## Selection by effective electron mass within a set of crystals of two elements

The question is which of 8 crystals of two elements has an effective electron mass of 0.430 mₑ, within 0.010 mₑ. The effective electron mass is calculated one candidate at a time with mBJ in VASP. All calculations start from structures that PBEsol had already relaxed.

For each candidate, the minimum direct gap is already available from earlier calculations. These values are collected in the following table.

```
candidate        minimum direct gap (eV)
Si4Ge (R3m)                        1.944
Cs2O (R-3m)                        3.423
TiO2 (P4_2/nmc)                    3.512
GaN (wurtzite)                     3.118
Ge3N4 (P31c)                       3.764
Ga2O3 (R-3c)                       5.087
InF3 (R-3c)                        7.880
ZnF2 (rutile)                      6.582
```

Earlier results for crystals of two elements show that those with a larger minimum direct gap mostly have a larger effective electron mass. This trend guides the choice of candidates.

We start with GaN. The calculation gives 0.242 mₑ. This is too low. A crystal with a larger minimum direct gap is next: Ga2O3, with 5.087 eV. It gives 0.320 mₑ. The target is estimated at a minimum direct gap of about 7.864 eV by a straight line through the last two points, and InF3, with 7.880 eV, is the closest remaining choice. It gives 0.661 mₑ. A straight line through the last two results puts the target at a minimum direct gap of about 5.988 eV. Of the crystals left, ZnF2 comes nearest with 6.582 eV, and it gives 0.565 mₑ. The search ends here without a match. The results so far and the search rule place the wanted crystal at a minimum direct gap between 5.087 eV and 6.582 eV. None of the untried candidates has a minimum direct gap in that range. The closest result was that of Ga2O3, at 0.320 mₑ.